**Locating a target band gap for TiSiC2 (P3m1) by varying the biaxial strain in the (0001) plane**

The question is at which biaxial strain in the (0001) plane the band gap of TiSiC2 (P3m1) reaches 1.005 eV, to within 0.010 eV. Calculations with FLEUR at the WC level are used to answer it. The calculations start from structures that had been relaxed with PBEsol. Calculations are, however, available only at -1.5, 0, +1.5 and +3 %, so the answer must be drawn from these settings alone.

At 0 %, the calculation yields 1.106 eV. To learn how the value responds, a second calculation is carried out at -1.5 %, the first having come out too high. It yields 1.002 eV. With the target met to within the tolerance, nothing further is required.